Crystals of space group P3m1: looking for a chosen elastic constant C11

Here the task is to find, among 13 crystals of space group P3m1, a crystal whose elastic constant C11 is 406.57 GPa, with a tolerance of 20.00 GPa. Each candidate is calculated separately with r2SCAN, running the unnamed code. From earlier calculations I already know the volume per atom of each candidate:

\begin{tabular}{lr}
\hline
candidate & volume per atom (Å³) \\
\hline
Ga2InAs2N & 20.55 \\
Hf3Al2WC2 & 15.52 \\
HfNbN & 14.47 \\
AlIn2AsP2 & 24.76 \\
TaWMoN3 & 10.36 \\
SrCeO3 & 15.34 \\
CuAgRhIr & 14.26 \\
Cd5HgSe3S3 & 27.18 \\
TaWC & 13.09 \\
Sc3GaAs4 & 24.99 \\
Al2CuAu & 15.23 \\
TiCrSiC3 & 11.54 \\
InBPN & 13.88 \\
\hline
\end{tabular}

Among crystals of space group P3m1, a larger volume per atom has mostly gone with a lower elastic constant C11 in earlier results, so I let that steer the search.

To begin, I calculate SrCeO3 and obtain an elastic constant C11 of 188.24 GPa. Since the value lies below the target, I choose a crystal with a smaller volume per atom. This is TaWMoN3 (10.36 Å³), which gives 654.46 GPa. From a linear estimate based on the last two results, the target should lie near a volume per atom of 13.01 Å³. The closest remaining candidate is TaWC (13.09 Å³). It gives 539.20 GPa. The result is too high. The next candidate should have a larger volume per atom, so I take HfNbN, with 14.47 Å³, and obtain 405.92 GPa. This is near enough to 406.57 GPa, and I take this crystal as the one sought.